Volume per atom of SiGe3 (Pmn2_1) and the strain along [001] under uniaxial stress required for a given value

Calculations with LDA in CP2K are carried out at several values of the strain along [001] under uniaxial stress until the volume per atom of SiGe3 (Pmn2_1) lies within 0.020 Å³ of 21.169 Å³. Calculations are available at the following settings only: -0.75, 0, +0.75 and +1.5 %.

The search begins at -0.75 %, which gives 21.057 Å³. The last value was too low, and stretching a crystal usually gives it more volume. Accordingly, 0 % is tried next and yields 21.159 Å³. This falls within the tolerance of the target, so the search ends.